Among 10 crystals that contain tin, which one reaches a minimum direct gap of 1.6 eV, within 0.1 eV? We calculate the minimum direct gap with PBE in GPAW, candidate by candidate. For each candidate, earlier calculations provide the volume per atom. These values are collected below.

```
candidate             volume per atom (Å³)
ZnSn2Te2Se (P3m1)                   30.425
GeSnO4 (I-4m2)                      12.491
SiSn (R-3m)                         27.743
HfTiNi2Sn2 (Pmn2_1)                 18.309
HfSiSnO6 (P2)                       20.549
SiGe2SnO8 (P2)                       9.790
Mg2Zn3SnSe3S3 (P31m)                24.671
Ge5SnN8 (Pm)                        13.491
Si3Sn2C5 (P3m1)                     12.798
MgAg2SnS4 (I-4)                     24.407
```

Earlier results on crystals that contain tin help here. Where the volume per atom is larger, the minimum direct gap is mostly smaller. The next candidate is chosen on this basis.

Starting with MgAg2SnS4, we obtain 0.7 eV.

The last result is too low. So the next candidate has a smaller volume per atom: HfTiNi2Sn2, at 18.309 Å³. It gives 0.4 eV.

This goes against the rule of thumb: HfTiNi2Sn2 lies further from the target. The volume per atom alone does not decide the outcome. We go on. We are below the target. We pick a crystal with a smaller volume per atom. That is SiGe2SnO8, with 9.790 Å³, and it gives 1.9 eV.

Drawing a straight line through the last two results gives about 11.494 Å³ for the volume per atom. Of those left, GeSnO4 (12.491 Å³) is nearest: 1.6 eV.

That crystal meets the target of 1.6 eV. The search ends after four runs.